Using PBEsol in VASP, I searched for the pressure at which MgZnSeS (P3m1) has a minimum direct gap of 1.692 eV, with a tolerance of 0.010 eV. For this part of the report, the only settings that could be modelled were 0, 1.5, 3 and 6 GPa.

I started at 0 GPa, which gives 1.629 eV.

The first run used the setting at one end of the available range, and the value it gave was too low. This meant that only the settings on one side of it were left to try, so the next run used 1.5 GPa, which gave 1.696 eV.

The result is within the tolerance of the target, so the search finished after two runs.